Calculations with r2SCAN, performed in GPAW 26.7.0, are used to determine the biaxial strain in the (11-20) plane at which NbSi2C3 (P3m1) attains a density of 4.621 g/cm³, within 0.010 g/cm³. No settings other than -3.6, -2.4, -1.2 and 0 % are accessible to calculation.

Starting at -1.2 %, the calculation gives 4.471 g/cm³.

At this stage the result was too low. It is known that stretching a crystal usually lowers its density. Accordingly, the search moved to -2.4 %, where the calculated value was 4.547 g/cm³.

A linear estimate from the last two runs places the target near -3.6 %. The closest available setting is -3.6 %, which gives 4.620 g/cm³.

As this is within the tolerance of the target value, no further runs were made. The search required three runs.